The search determines the strain along [110] under uniaxial stress at which the volume per atom of Zn2InCuS4 (I-42m) reaches 20.760 Å³ to within 0.010 Å³, using HSE06 calculations in the unnamed code. The runs are restricted to 0, +0.8, +1.6 and +2.4 %.

Run one, at 0 %, gives 20.732 Å³. The result is too low, and because stretching a crystal usually gives it more volume, the correction points toward +1.6 %. The run there gives 20.861 Å³. The runs at 0 % and +1.6 % enclose the target, and +0.8 %, lying between them, gives 20.798 Å³. The target of 20.760 Å³ lies between the results for the adjacent settings 0 % and +0.8 %, neither of which is within the tolerance. The search therefore ends without a match. The nearest result, 20.732 Å³, belongs to 0 %, and linear interpolation places the target at about +0.34 %.